The question addressed here is what strain along [100] under uniaxial stress gives Ga2InAsP2 (Imm2) a transverse strain of 0.3 %, within 0.1 %. It is answered by a sequence of MACE-MPA-0 calculations in MACE. Calculations are available only at the following settings: -2.4, -1.2, +1.2 and +2.4 %.

The first run, at -2.4 %, gives 0.7 %. So far the result is too high. It is known that a crystal that is stretched in one direction usually shrinks across it. The search therefore moves to -1.2 %, which yields 0.3 %. The deviation from the target is within the tolerance, and the search stops here.